We searched 11 crystals of space group Cm for an effective hole mass of 0.33 mₑ within 0.03 mₑ, calculating one candidate at a time with PBE in VASP.

The table lists the band gap of each candidate, taken from earlier calculations.

```
candidate     band gap (eV)
Al2In2BP5               0.8
Al3GaIn2P3N3            0.8
Al4SbAs3                1.0
HfSiN2O                 3.2
Sc2Sn2Te4Se             0.6
Al3GaIn2As6             0.5
La4S5O                  2.2
Al5Ga3As7P              1.2
TiSiC2                  1.0
GaIn2P3                 0.7
Zn3SeS2                 1.6
```

The choice is guided by earlier results for crystals of space group Cm: where the band gap is larger, the effective hole mass is mostly larger.

The first candidate is La4S5O, with an effective hole mass of 0.73 mₑ. Since the value is too high, we pick Al5Ga3As7P with its smaller band gap (1.2 eV) and obtain 0.18 mₑ. The last two results, joined by a straight line, suggest a band gap of roughly 1.5 eV. The remaining candidate nearest to it, Zn3SeS2 at 1.6 eV, yields 0.39 mₑ. After three runs, the search stops without a find. Going by the results and the search rule, the band gap should be between 1.2 eV and 1.6 eV, and none of the remaining candidates has a value in that range. The closest was Zn3SeS2, with 0.39 mₑ.